# Search over pressure for a target lattice parameter c of TiNbGe4 (F222)

The question addressed is at which pressure the lattice parameter c of TiNbGe4 (F222) reaches 8.775 Å, within 0.010 Å. This is answered by PBE calculations in CP2K. For this question, results can be obtained at 0, 5, 10 and 20 GPa only.

A first run was made at 5 GPa, giving 8.848 Å.

It is known that pressure usually shortens the lattice parameters. As the current value is too high, 20 GPa is chosen for the next run, and a value of 8.663 Å is obtained.

Drawing a straight line through the last two results gives about 10.9 GPa for the target. At 10 GPa, the nearest setting available, 8.781 Å was found.

The target is met at 10 GPa, with 8.781 Å. In total, three runs were made.